Here the task is to find the biaxial strain in the (0001) plane that brings the minimum direct gap of CdCO3 (R-3c) to 3.47 eV, with a tolerance of 0.02 eV. The runs are done with PBEsol in VASP. Runs are possible at 0, +1.5, +3 and +4.5 %, and at no other settings.

My first calculation is at 0 %. It gives 3.69 eV. My first run used a setting at one end of the range, and the value came out too high. That leaves settings on one side only, so I try +3 % next, which gives 3.48 eV. The result lies within the tolerance of the target, so I am done after two runs.